The question is which strain along [010] under uniaxial stress gives Al2B4Sb2As3P (Cm) a density of 4.77 g/cm³, within 0.01 g/cm³. It was answered by calculations with PBEsol in the unnamed plane-wave code. Bear in mind that we can only look at -3, -1.5, 0, +1.5 and +3 %, since those are the settings for which runs can be done here.

The first run, at 0 %, gives 4.67 g/cm³. The value so far is too low. Since stretching a crystal usually lowers its density, the next setting to try is −1.5 %, which gives 4.71 g/cm³.

From the last two runs, a linear estimate places the target at about −3.7 %. At −3 %, the closest available setting, the result is 4.76 g/cm³. The search is finished: the result lies within the tolerance, reached in three runs.